I looked for the biaxial strain in the (010) plane at which GaInSbP (Pmm2) has a volume per atom of 26.66 Å³, allowing 0.06 Å³ either way, and used PBEsol in VASP 6.6.1 for every run. Runs can be done at -1.6, -0.8, 0, +0.8 and +1.6 % and at no other setting.

The first run, at +0.8 %, gave 27.14 Å³.

The current value is too high. Stretching a crystal usually gives it more volume, so I chose 0 % as the next setting. It gave 26.84 Å³.

The last two runs put the target at about -0.48 % on a straight line. At -0.8 %, the nearest available setting, I got 26.55 Å³.

This search ended without a match. -0.8 % and 0 % are next to each other among the available settings, and their results enclose 26.66 Å³, yet both fall outside the tolerance. I record -0.8 % as the closest, with 26.55 Å³. Interpolating linearly between them puts the target at about -0.50 %.

The table below lists every run described above, in the order in which I made them.

| strain (%) | volume per atom (Å³) |
|---|---|
| 0.8 | 27.14 |
| 0 | 26.84 |
| -0.8 | 26.55 |